### Finding the pressure that gives GaInTe2 (I222) a chosen density

For GaInTe2 (I222), what pressure gives a density of 5.981 g/cm³ within 0.030 g/cm³? Calculations with PET-OMat-S, done in UPET, will tell us. Only a fixed set of settings is available for the runs, namely 0, 0.5, 1 and 2 GPa.

The first run, at 0 GPa, gives 5.836 g/cm³. The result so far is too low. Since pressure raises the density, the next setting should lie on the side that corrects this, so we ran 1 GPa, which gave 6.107 g/cm³. Drawing a straight line through the last two results, we expect the target near 0.54 GPa. We take the closest setting we can, 0.5 GPa, and get 5.976 g/cm³. The value is within the tolerance, which completes the search after three runs.

To see the runs side by side, the table below gives each of them in the order it was carried out.

| pressure (GPa) | density (g/cm³) |
|---|---|
| 0 | 5.836 |
| 1 | 6.107 |
| 0.5 | 5.976 |